Using PET-OMat-S in UPET, the transverse speed of sound is calculated for candidates from 11 crystals of three elements in turn until one lies within 0.07 km/s of 4.90 km/s.

The volume per atom of each candidate is known from earlier calculations and is listed below.

```
candidate              volume per atom (Å³)
MgCo4S6 (R-3)                         14.13
Ta3NbB4 (Pm-3m)                       12.20
TaW2Mo2 (C2/m)                        16.36
HfAlAu (half-Heusler)                 20.66
Cu2AgIr (Pmm2)                        14.23
MgTaPt2 (P4/mmm)                      16.17
Fe5Ni4Pt (P4/mmm)                     11.83
Cd5Te4Se (R3m)                        35.02
SiGe2Sn (P-4m2)                       25.69
Nb3CN2 (P-6m2)                        11.33
Fe6SiSn2 (P-62m)                      14.15
```

The candidates are crystals of three elements. For such crystals of three elements, earlier results link a larger volume per atom with a lower transverse speed of sound in most cases. The choice relies on this link.

1. The search starts with MgTaPt2, which gives 2.29 km/s.
2. The result is too low, so the next candidate has a smaller volume per atom: Fe5Ni4Pt, at 11.83 Å³. It gives 3.02 km/s.
3. Since the value is below the target, a crystal with a smaller volume per atom is chosen next. This is Nb3CN2 (11.33 Å³), which gives 4.87 km/s.

The value falls inside the tolerance. This is the crystal the search was for.